### Solving for biaxial strain in the (0001) plane: the volume per atom of GaInP2 (P3m1)

Which biaxial strain in the (0001) plane yields a volume per atom of 23.0 Å³ (within 0.1 Å³) for GaInP2 (P3m1)? We answer with PBE+D3 calculations in CP2K. The set of possible settings consists of -1.6, -0.8, 0, +0.8 and +1.6 % and nothing in between.

We start at 0 % and obtain 23.3 Å³.

The current result is too high. We use the fact that stretching a crystal usually gives it more volume and choose -0.8 % as the next setting. This run gives 23.0 Å³. With this run the target 23.0 Å³ is met within the tolerance. The search is complete after two runs.